Crystals of four elements screened by formation energy

Of 12 crystals of four elements, one with a formation energy of -1.993 eV/atom, within 0.100 eV/atom, is sought. Each candidate is calculated in turn with PBEsol in Quantum ESPRESSO 7.5.

Earlier calculations give the following values of volume per atom for the candidates.

\begin{tabular}{lrr}
\hline
candidate & structure & volume per atom (Å³) \\
\hline
Sc4Ni3PdSb4 & P-43m & 18.92 \\
AlGaIn2As4 & Pm & 25.33 \\
TaAlPb2O6 & P4/mmm & 12.15 \\
TiRu2BiO6 & R3 & 11.52 \\
SrHf2PbO6 & Fm-3m & 13.91 \\
Zr2HfNbO8 & P-4m2 & 10.82 \\
Sc2FeSO3 & P-6m2 & 14.25 \\
Ti2CoRuSb2 & R3m & 17.63 \\
Ca2HfVO6 & P4/mmm & 12.16 \\
CuAgAuSn & F-43m & 17.00 \\
HfTiV2O8 & C222 & 11.58 \\
ZrTiPb2O6 & Amm2 & 13.47 \\
\hline
\end{tabular}

Among crystals of four elements, a larger volume per atom has mostly gone with a higher formation energy in earlier results. The choice of candidate follows this trend.

For ZrTiPb2O6, the first candidate, the formation energy is -2.468 eV/atom. Below the target, so the choice moves to a larger volume per atom. Sc2FeSO3 (14.25 Å³) gives -2.296 eV/atom. Since the last result is too low, the next candidate has a larger volume per atom: CuAgAuSn, at 17.00 Å³, giving 0.023 eV/atom. The search stops here with no crystal found for the target of -1.993 eV/atom. By the rule of the search and the results so far, the volume per atom must lie between 14.25 Å³ and 17.00 Å³, but every untried candidate lies outside this range. The closest result was that of Sc2FeSO3, -2.296 eV/atom. Total: three runs.